## Finding the biaxial strain in the (001) plane that gives Si2GeSn (Cm) a chosen volume per atom

The question now is at which biaxial strain in the (001) plane the volume per atom of Si2GeSn (Cm) reaches 25.381 Å³, to within 0.040 Å³. I answer it with PBE calculations in SIESTA. Runs are possible at -1, -0.5, 0, +0.5 and +1 %, and at no other settings.

My first calculation is at 0 %. It gives 25.182 Å³.
So far the result is too low, and I know that stretching a crystal usually gives it more volume. That points me to +0.5 %. It gives 25.396 Å³.
That is within the tolerance, so I stop here.
Interpolated between the runs, the setting for exactly 25.381 Å³ comes to about +0.465 %.